Identifying a crystal with a prescribed minimum direct gap among crystals that contain germanium

To find a crystal among 13 crystals that contain germanium whose minimum direct gap equals 0.59 eV within 0.06 eV, we calculated the minimum direct gap candidate by candidate using LDA in PySCF. Prior to these calculations, the crystal structures were relaxed with r2SCAN+rVV10. For all candidates, the mean atomic mass is available in advance and is summarized below.

| candidate | structure | mean atomic mass (u) |
|---|---|---|
| GeBi3SbS7 | P3m1 | 87.1 |
| Ge2BiSbTe5 | P3m1 | 123.8 |
| ScGeBi3Se7 | P3m1 | 108.1 |
| InGe2SbTe5 | P3m1 | 113.3 |
| GeSnSeS | P2_1/m | 75.6 |
| GeH4 | P2_12_12_1 | 15.3 |
| GeBi2Se4 | R3m | 115.2 |
| Ge2Sb2S5 | P-3m1 | 61.0 |
| GeH4 | C2/c | 15.3 |
| Ge2P2Te5 | P-3m1 | 93.9 |
| GeO | P4/nmm | 44.3 |
| GeBi3SbSe7 | P3m1 | 114.5 |
| GeBi3SbTe7 | P3m1 | 142.9 |

Earlier results for crystals that contain germanium show that those with a higher mean atomic mass mostly have a smaller minimum direct gap, and this trend guided the choice among the candidates.

The initial calculation, for Ge2BiSbTe5, gives 0.51 eV.

This is below the target, so we turned to a crystal with a lower mean atomic mass, namely GeBi2Se4 (115.2 u), which gives 0.48 eV.

Unexpectedly in light of the rule of thumb, GeBi2Se4 brings the value further from the target, implying that more than the mean atomic mass is involved. We then continued the search. As the value lies below the target, the search continued with InGe2SbTe5, which has a lower mean atomic mass of 113.3 u and gives 0.61 eV.

This candidate is accordingly the crystal in question, which brought the search to an end.